Sought: the biaxial strain in the (010) plane that brings the mean nearest-neighbour distance of Al2O3 (Pna2_1) to 1.7649 Å, within 0.0010 Å. Each run uses rigid-ion Morse in LAMMPS. Only the settings -2.4, -1.2, 0, +1.2 and +2.4 % are available for calculation, and no values in between can be run.

The search begins at −1.2 %, with a result of 1.7566 Å.

It is known that stretching a crystal usually moves its atoms apart. Because the current value is too low, the next run used 0 % and obtained 1.7647 Å. That result is within the tolerance, and the search stops after two runs.